# A crystal with the chosen in-plane Young's modulus among single layers

Goal: an in-plane Young's modulus of 158 N/m, within 4 N/m, among 13 single layers. The in-plane Young's modulus comes from LDA calculations in VASP, one candidate at a time. For each candidate, the table below lists the mean nearest-neighbour distance from earlier calculations.

\begin{tabular}{lr}
\hline
candidate & mean nearest-neighbour distance (Å) \\
\hline
ZrHfBr2N2 & 2.352 \\
GeBi2Te3S & 2.893 \\
ZrHfI2N2 & 2.424 \\
Ga2SeS & 2.372 \\
PbSb2Te2Se2 & 2.918 \\
HfS2 & 2.511 \\
ZrS2 & 2.535 \\
Ga2TeSe & 2.472 \\
HfO2 & 2.072 \\
TaTe2 & 2.770 \\
NbTe2 & 2.773 \\
ZrHfN2Cl2 & 2.298 \\
GaSe & 2.420 \\
\hline
\end{tabular}

Earlier results for single layers show that those with a larger mean nearest-neighbour distance mostly have a lower in-plane Young's modulus. This guides the choice of the next candidate.

The first candidate is PbSb2Te2Se2, and its in-plane Young's modulus comes out as 75 N/m. Since the value is too low, a smaller mean nearest-neighbour distance is needed. ZrHfI2N2 has 2.424 Å and gives 159 N/m. So this is the crystal that fits the target of 158 N/m. The search ends after two runs.